The question here is which of 9 crystals of four elements has a band gap of 5.4 eV, within 0.1 eV. The band gap is calculated one candidate at a time with PBE0 in the unnamed code. These calculations start from structures that had previously been relaxed with r2SCAN. For all candidates, the mean atomic mass is known in advance. The values are as follows.

```
candidate,mean atomic mass (u)
NaMnPO4 (Pnma),24.70
Sc4AlInN6 (C2/m),33.81
Sc2TaVO8 (I-4),37.48
GeBi2Te2S2 (I-4m2),115.70
YSc2GaN4 (I4/mmm),38.07
NbGa2SbO8 (Cm),40.18
Sc2GeTe3Se (Imm2),89.19
GaInCu2Te4 (I-4),102.75
Sc4AlGaN6 (C2/m),30.05
```

Since earlier results for crystals of four elements show that a higher mean atomic mass mostly goes with a smaller band gap, the mean atomic mass serves as a guide in this search.

The search begins with Sc4AlGaN6. Its calculated band gap is 2.4 eV.

This is too low, so a crystal with a lower mean atomic mass is next: NaMnPO4, whose mean atomic mass is 24.70 u. It gives 5.4 eV.

This crystal therefore meets the requirement, which completes the search.